Runs with PBEsol in VASP 6.6.1 determine at which biaxial strain in the (001) plane the density of Si5Ge3 (Amm2) comes to 3.50 g/cm³, within 0.01 g/cm³. Only the settings 0, +1.5, +3 and +4.5 % are accessible to the calculations.

We start at +3 % and obtain 3.44 g/cm³. Because stretching a crystal usually lowers its density, a value that is too low points to the next setting, +1.5 %. It gives 3.49 g/cm³. This is within tolerance of the target, 3.50 g/cm³, and the search ends after two runs.